Which crystal to pick among crystals of space group Cmmm for a target Young's modulus

This entry follows a search among 9 crystals of space group Cmmm for a Young's modulus of 211.22 GPa, to within 7.00 GPa. Each candidate was calculated in turn with SevenNet-0 in SevenNet 0.13.0. Previous calculations already provide the mean nearest-neighbour distance for all candidates. They are collected in the table.

| candidate | mean nearest-neighbour distance (Å) |
|---|---|
| GeSnO4 | 1.9519 |
| Fe2Ni9Pt | 2.4635 |
| Ba3ZrSn2O9 | 2.2649 |
| V5Au | 2.5168 |
| Nb3VO8 | 2.0278 |
| Fe2NiPt | 2.5754 |
| ZrHf3N4 | 2.2612 |
| NbSb2O7F | 1.9969 |
| CoNiF4 | 2.0288 |

Among crystals of space group Cmmm, a larger mean nearest-neighbour distance has mostly gone with a lower Young's modulus in earlier results, and the search uses this. The first candidate is NbSb2O7F, whose Young's modulus comes out at 257.34 GPa. Too high, so we looked for a larger mean nearest-neighbour distance. The choice is ZrHf3N4, whose mean nearest-neighbour distance is 2.2612 Å, and the result is 252.31 GPa. The result lies above the target. We therefore moved to a larger mean nearest-neighbour distance and tried Fe2Ni9Pt (2.4635 Å), which gives 160.73 GPa. Below the target, so the search turns to a smaller mean nearest-neighbour distance. For Ba3ZrSn2O9, with a mean nearest-neighbour distance of 2.2649 Å, the result is 209.72 GPa. That matches the target of 211.22 GPa, and the search ends with this crystal.